Which biaxial strain in the (0001) plane gives GeSiC2 (R3m) a density of 4.373 g/cm³? A deviation of up to 0.010 g/cm³ is accepted. The density is calculated with PBEsol in GPAW. The choice of setting is limited to 0, +1, +2 and +3 %.

The first run, at 0 %, gives 4.454 g/cm³. Current value: too high. Because stretching a crystal usually lowers its density, we move to +2 %. Result: 4.297 g/cm³. A straight line through the last two results points to +1.0 %. The nearest setting we can use is +1 %. It gives 4.374 g/cm³. This meets the target, 4.373 g/cm³, within the tolerance. The search took three runs.